We wanted to find the biaxial strain in the (100) plane at which Ba2CaWS6 (I4/m) had a density of 4.67 g/cm³, give or take 0.01 g/cm³. For that we ran PBEsol in GPAW. Only the settings 0, +1, +2 and +3 % are admissible for the calculations.

Our first try was at 0 %, which came out at 4.72 g/cm³. At this point the value was too high. We knew that stretching a crystal usually lowers its density, so we moved to +2 %, which gave 4.63 g/cm³.

We drew a straight line through the last two points, which hit the target near +1.1 %. We ran at +1 %, the closest setting we had, and got 4.67 g/cm³. That was within the tolerance, so we stopped there.